Among 16 crystals of space group Cm, which one has a transverse speed of sound close to 1.52 km/s? We accept anything within 0.10 km/s. Each run is a MACE-MPA-0 calculation in MACE.

The table below lists the volume per atom for each candidate. These values come from earlier calculations.

\begin{tabular}{lr}
\hline
candidate & volume per atom (Å³) \\
\hline
Al2GaAsP2 & 21.584 \\
Zr3Hf3N4O6 & 14.425 \\
Al4CoPd4 & 14.266 \\
AlGa4Sb2As3 & 25.908 \\
Mg5ZnAl3GaO12 & 11.043 \\
Cd6TeSe5 & 31.313 \\
TaNb3VN5 & 10.574 \\
Mg3Cd3Se4S2 & 27.405 \\
ZrHfTi2Si8 & 15.357 \\
ScZnAu6 & 17.793 \\
SiGe7Sn2 & 25.072 \\
Al4As2PN & 18.814 \\
K3TaNb2O9 & 13.511 \\
Al6SbN5 & 13.687 \\
AlGa3SbAs3 & 24.966 \\
ZnCdHgTe3 & 34.354 \\
\hline
\end{tabular}

Among crystals of space group Cm, earlier results link the two properties. A larger volume per atom mostly comes with a lower transverse speed of sound. That guides the next choice.

First up is Mg3Cd3Se4S2, which gives 1.98 km/s.

Above target. We go to Cd6TeSe5, with its larger volume per atom of 31.313 Å³, and get 1.58 km/s.

This is close enough to 1.52 km/s. So this crystal is the one we wanted.